At which pressure does the density of MgZnO2 (C2/m) reach 5.522 g/cm³, within 0.010 g/cm³? I answer this with r2SCAN calculations in the unnamed code. The workflow only runs at a fixed set of settings, so I can choose among 0, 2.5, 5, 7.5 and 10 GPa and no other values.

Starting at 0 GPa, I get 5.312 g/cm³. The value so far is too low. Since pressure raises the density, I moved to 5 GPa, which gave 5.455 g/cm³.

The straight line through the last two results crosses the target at about 7.3 GPa. At the nearest setting, 7.5 GPa, I get 5.522 g/cm³. This result is close enough to the target of 5.522 g/cm³, and I end the search after three runs.